## Finding the biaxial strain in the (110) plane that gives AlGa6InSb8 (F-43m) a desired mean nearest-neighbour distance

To find out which biaxial strain in the (110) plane gives AlGa6InSb8 (F-43m) a mean nearest-neighbour distance of 2.7124 Å, within 0.0010 Å, we carry out a series of PET-OMat-S calculations in UPET 0.3.1. Calculations are available only at the following settings: 0, +1, +2 and +3 %.

The search opens with a run at 0 %, which gives 2.7045 Å. With the result too low, we can rely on a simple physical fact: stretching a crystal usually moves its atoms apart. The setting that this suggests next is +1 %, and it gives 2.7131 Å. With that, the target is met within the tolerance, and the search ends.